Sought: the biaxial strain in the (0001) plane that gives CaAgGe (P-62m) a mean nearest-neighbour distance of 2.8462 Å ± 0.0010 Å. Method: PBEsol. Program: GPAW. Calculations are available only at 0, +0.5, +1 and +1.5 %.

An initial calculation at 0 % gives 2.8162 Å. The result is too low. The next setting, +1 %, was taken on the side indicated by the fact that stretching a crystal usually moves its atoms apart. It gave 2.8362 Å. The straight line through the previous two results meets the target at roughly +1.50 %, so the next run is at +1.5 %, the closest setting available. It gives 2.8459 Å. This satisfies the tolerance for the target value 2.8462 Å, and the search ends after three runs.